## Searching zinc-doped crystals for a target change in volume per atom

This search asks which of 17 zinc-doped crystals has a change in volume per atom of 2.27 % to within 0.10 %. Candidates are calculated one by one with SevenNet-0+D3(BJ), using SevenNet. The table below lists the distance to the site's neighbours of each candidate, taken from earlier calculations.

| candidate | crystal structure | defect | mean distance to neighbours (Å) |
|---|---|---|---|
| AlGa5P6 | P3m1 | Zn-doped, cell of 36 atoms | 2.359 |
| GaAgSe2 | I-42d | Zn-doped, cell of 40 atoms | 2.445 |
| Cs3P2Cl9 | P-3m1 | Zn-doped, cell of 28 atoms | 2.192 |
| MgCd5TeSe5 | Cm | Zn-doped, cell of 36 atoms | 2.488 |
| LiTaO3 | R3c | Zn-doped, cell of 70 atoms | 2.167 |
| Al3Ga2InN6 | P3m1 | Zn-doped, cell of 36 atoms | 2.064 |
| Al5HO8 | P6_3mc | Zn-doped, cell of 28 atoms | 2.031 |
| Ga5InP6 | Pmm2 | Zn-doped, cell of 24 atoms | 2.360 |
| Al3GaO6 | R3 | Zn-doped, cell of 40 atoms | 2.093 |
| ScAl2InO6 | P-3m1 | Zn-doped, cell of 30 atoms | 2.056 |
| CdCl2 | R-3m | Zn-doped, cell of 36 atoms | 2.495 |
| Al5GaAs6 | P3m1 | Zn-doped, cell of 36 atoms | 2.467 |
| Ga2InP3 | P3m1 | Zn-doped, cell of 24 atoms | 2.373 |
| CaMgSi2O6 | C2/c | Zn-doped, cell of 40 atoms | 2.111 |
| Al2CdS4 | I-4 | Zn-doped, cell of 35 atoms | 2.333 |
| Ga3InN4 | P6_3mc | Zn-doped, cell of 32 atoms | 2.031 |
| MgIn4HgS8 | F-43m | Zn-doped, cell of 56 atoms | 2.353 |

In earlier results for zinc-doped crystals, a larger distance to the site's neighbours usually came with a smaller change in volume per atom. The search makes use of this. For Zn-doped Ga2InP3, the first candidate, the change in volume per atom is -0.13 %. This is too low, so we go to a crystal with a smaller distance to the site's neighbours: Zn-doped Al5HO8, whose distance to the site's neighbours is 2.031 Å. It gives 2.38 %. From the last two results, a linear estimate suggests a distance to the site's neighbours of about 2.046 Å. We take Zn-doped ScAl2InO6, the nearest remaining crystal at 2.056 Å, and get 2.24 %. This crystal meets the target of 2.27 %, so the search stops after three runs.